Finding a wanted minimum direct gap among crystals that contain phosphorus

Here we go through 11 crystals that contain phosphorus, calculating the minimum direct gap of one at a time with LDA in SIESTA 5.4.2, until one reaches 3.41 eV within 0.08 eV.

For each candidate the volume per atom is already known from earlier calculations:

```json
[
  {"candidate": "Ga4In4As3P5 (P1)", "volume per atom (Å³)": 23.369},
  {"candidate": "Be2PI (P3m1)", "volume per atom (Å³)": 19.252},
  {"candidate": "Al4GaP5 (Imm2)", "volume per atom (Å³)": 20.126},
  {"candidate": "RuP2 (Pnnm)", "volume per atom (Å³)": 14.148},
  {"candidate": "Al3Ga2As3P2 (R3m)", "volume per atom (Å³)": 21.478},
  {"candidate": "GaAlP2 (P-4m2)", "volume per atom (Å³)": 20.035},
  {"candidate": "BP (zinc blende)", "volume per atom (Å³)": 11.541},
  {"candidate": "Mg3P2 (Pn-3m)", "volume per atom (Å³)": 21.294},
  {"candidate": "Al3As2P (I-4m2)", "volume per atom (Å³)": 21.718},
  {"candidate": "AlB2PN2 (Cm)", "volume per atom (Å³)": 11.956},
  {"candidate": "Ga4InAsP4 (R3m)", "volume per atom (Å³)": 21.366}
]
```

Earlier results for crystals that contain phosphorus show that those with a larger volume per atom mostly have a smaller minimum direct gap. This guides the choice of candidates.

The search begins with Be2PI. Its calculated minimum direct gap is 2.96 eV. The result is below the target. Next is RuP2, with a smaller volume per atom of 14.148 Å³, which gives 0.97 eV. The result for RuP2 moved away from the target, against the rule of thumb. So the volume per atom is not all that counts. We continue the search. We need a higher value, so we choose BP with its smaller volume per atom of 11.541 Å³. It gives 3.41 eV. The search ends here, since this crystal is the one sought.